The biaxial strain in the (001) plane is varied until the density of LaAlO3 (Imma) comes to 6.685 g/cm³, within 0.010 g/cm³. The runs use PBEsol in VASP. Runs can only be done at -3, -2, -1 and 0 %.

Starting at 0 %, the calculation gives 6.583 g/cm³. So far the result is too low. It is known that stretching a crystal usually lowers its density. This points to -1 % as the next setting, which gives 6.679 g/cm³. This is within the tolerance. The search is complete.